Screening crystals that contain tungsten for a target Debye temperature

To find which of 11 crystals that contain tungsten reaches a Debye temperature of 123.2 K (within 10.0 K), candidates were run one by one with LDA in VASP.

Below are the candidates with their volume per atom, obtained in earlier calculations.

```
candidate  structure  volume per atom (Å³)
CrWMo2N4       P-3m1                 9.293
Cs4WTeO6          P3                24.975
WO3           P4/nmm                13.683
HfCrW2N2        P4mm                11.454
KW3            Fm-3m                16.836
WO3        ReO3 type                13.618
WSi2          I4/mmm                13.243
TiTaW2          Cmm2                15.908
WN           WC type                 9.973
VWSi2           Pmmm                13.231
RhW          WC type                14.265
```

As earlier results for crystals that contain tungsten show, a larger volume per atom usually means a lower Debye temperature. Candidates are chosen with this in mind.

1. The first candidate is RhW, and its Debye temperature comes out as 372.9 K.
2. Next, KW3, picked for its larger volume per atom of 16.836 Å³ because the last value was too high. It returns 257.2 K.
3. The value is above target. A larger volume per atom should help, so Cs4WTeO6 (volume per atom 24.975 Å³) was run next and gives 118.2 K.

The crystal meets the requirement, so no further candidates are checked. Total: three runs.